**A search through crystals of space group P4_2/nmc for a given Young's modulus**

Which of 8 crystals of space group P4_2/nmc has a Young's modulus of 16.57 GPa, within 1.00 GPa? We calculate the Young's modulus for one candidate at a time. Each run uses rVV10 in the unnamed code.

Previous calculations provide the mean nearest-neighbour distance for all candidates. They are listed in the following table.

| candidate | mean nearest-neighbour distance (Å) |
|---|---|
| SnS2 | 2.461 |
| MgI2 | 2.765 |
| ZnI2 | 2.664 |
| HgI2 | 2.878 |
| SiS2 | 2.175 |
| GeS2 | 2.279 |
| CdI2 | 2.846 |
| CuI2 | 2.579 |

Among crystals of space group P4_2/nmc, a larger mean nearest-neighbour distance mostly goes with a lower Young's modulus. This is known from earlier results. It guides the choice of candidates.

1. HgI2 is calculated first. Its Young's modulus is 14.19 GPa.
2. Too low. We move to a smaller mean nearest-neighbour distance and choose CdI2 (2.846 Å). The result is 16.29 GPa.

The result is close enough to the target. This crystal is the answer.